**Finding a crystal with a chosen band gap among crystals that contain sulfur**

The aim is to find which of 10 crystals that contain sulfur has a band gap of 4.013 eV to within 0.100 eV. Candidates are taken one at a time and calculated with HSE06@PBE in GPAW. The crystal structures had been relaxed with PBE before these calculations.

Each candidate's mean atomic mass is already available and is shown in the table.

| candidate | structure | mean atomic mass (u) |
|---|---|---|
| Pb5SeS4 | Immm | 124.3 |
| MgZn2TeS2 | Imm2 | 57.8 |
| HfSeS | R3m | 96.5 |
| Cd2SeSO8 | Pm | 38.7 |
| CdS | zinc blende | 72.2 |
| In2TeS | P2/m | 97.3 |
| Ge2Bi2Te4S | Cm | 122.9 |
| CaMgS2 | R-3m | 32.1 |
| Mg2SnS4 | Pnma | 42.2 |
| NaLiTa2S6 | R3 | 58.4 |

In crystals that contain sulfur, as earlier results show, the band gap mostly decreases as the mean atomic mass becomes higher. This served as our guide in the search. For Mg2SnS4, the first candidate, the calculated band gap is 3.100 eV. Too low, so we move to a lower mean atomic mass. The candidate CaMgS2 has 32.1 u and gives 3.998 eV. That matches the target of 4.013 eV, and the search stops after two runs.